Calculations with GPAW 26.7.0 at the HSE06@PBE level are employed to determine the biaxial strain in the (001) plane at which the minimum direct gap of SiGeN2O (Cm) equals 5.6 eV within 0.1 eV. Before these calculations, all structures were relaxed using LDA. Only the settings -1.5, 0, +1.5 and +3 % are accessible to the calculations, which restricts the comparison to these points.

Starting at 0 %, one obtains 5.3 eV. Being too low, the value calls for a second run to find the direction, and at +1.5 % this yields 5.2 eV. Reversing direction after a step the wrong way, the search continues at -1.5 % and obtains 5.6 eV. Since this meets the target of 5.6 eV within the tolerance, the search ended here, having required three runs in all.